# Finding the share of Ag replaced by Pt that gives Ag (C2/m) a wanted lattice parameter a

Here we search for the share of Ag replaced by Pt that gives Ag (C2/m) a lattice parameter a of 4.089 Å, within 0.003 Å, using EAM in LAMMPS. Keep in mind that runs can be done at 0, 3.7, 6.25 and 12.5 % and nowhere in between.

We start at 6.25 % and get 4.068 Å. The result lies below the target. A second run at 0 % shows which way to go: it gives 4.090 Å. That is close enough to the target of 4.089 Å, and we are done after two runs.